## Looking through crystals of space group P-62m for the right density of states near the Fermi level

Target: a density of states near the Fermi level of 0.50 states/eV per atom, within 0.03 states/eV per atom, among 13 crystals of space group P-62m. Each candidate is calculated separately with OFR2 in VASP 6.6.1. For each candidate, the mean nearest-neighbour distance from earlier calculations is as follows.

| candidate | mean nearest-neighbour distance (Å) |
|---|---|
| Zr2Si | 2.7719 |
| Zr3Al3PdIr2 | 2.6597 |
| Zr3Al3Ag2Pd | 2.6672 |
| Pd5Mo | 2.7225 |
| ScHf5 | 3.0993 |
| ScTi5 | 2.8837 |
| Pt5Mo | 2.7467 |
| Ti3Ta3SiGe2 | 2.5785 |
| ScTa5 | 2.9227 |
| Sc2Si | 2.7946 |
| Ti2Si | 2.5686 |
| Zr3Ti3SiGe2 | 2.6682 |
| Zr3Al3PdRh2 | 2.6538 |

Earlier results for crystals of space group P-62m show that those with a larger mean nearest-neighbour distance mostly have a higher density of states near the Fermi level as well. That guides which candidate to try.

I started with ScTi5, which gives a density of states near the Fermi level of 0.95 states/eV per atom. Too high. Going to a smaller mean nearest-neighbour distance, I picked Zr3Al3PdIr2 (2.6597 Å), which gives 0.44 states/eV per atom. A straight line through the last two results puts the target at a mean nearest-neighbour distance of about 2.6861 Å. Among the remaining candidates, Zr3Ti3SiGe2 comes nearest, at 2.6682 Å. It gives 0.60 states/eV per atom. That's too high, so next is a crystal with a smaller mean nearest-neighbour distance: Zr3Al3Ag2Pd, at 2.6672 Å. It gives 0.49 states/eV per atom. Done. Zr3Al3Ag2Pd comes out at 0.49 states/eV per atom, within range of 0.50 states/eV per atom. That took four runs.